Using PBE in VASP, we seek the biaxial strain in the (0001) plane for which the volume per atom of WN (P6_3/mmc) comes to 9.6 Å³, allowing a tolerance of 0.1 Å³. Only the settings -4.5, -3, -1.5 and 0 % were available for the calculations, and any answer must be drawn from them.

We begin at -1.5 %, which yields 10.0 Å³. The value so far was too high. Because stretching a crystal usually gives it more volume, the next run used -3 %, which gave 9.8 Å³.

From the last two runs, a linear estimate puts the target at roughly -4.5 %. At -4.5 %, the closest setting available, the result is 9.6 Å³. With 9.6 Å³ at -4.5 %, the target of 9.6 Å³ is met, and the search ends after three runs.